**Adjustment of the in-plane stress of Mn2P2O7 (C2/m) by variation of the biaxial strain in the (100) plane**

The question is at which biaxial strain in the (100) plane the in-plane stress of Mn2P2O7 (C2/m) reaches 2.145 GPa, within 0.200 GPa. It is answered by LDA calculations in GPAW 26.7.0. Runs may be carried out at -1, -0.5, +0.5 and +1 %, and at no other settings.

The first run is made at -0.5 %, and -1.050 GPa is obtained.

Because more stretching needs more tensile stress, a value that is too low indicates on which side the next setting should lie. The setting +1 % was taken and yielded 2.050 GPa.

This result is accepted, as it falls within the tolerance of the target. The search required two runs.